At which pressure does the volume per atom of W2Si3Ge (Cmmm) come to 13.46 Å³, within 0.02 Å³? We answer this with PBEsol calculations in the unnamed code. Calculations are available only at 0, 2.5, 5 and 7.5 GPa.

We begin at 0 GPa, which gives 13.75 Å³. The value so far is too high. Since pressure lowers the volume per atom, the next run used 5 GPa, which gave 13.45 Å³. With this, the search for 13.46 Å³ is complete after two runs. Between the runs, interpolation gives about 4.83 GPa for a value of exactly 13.46 Å³.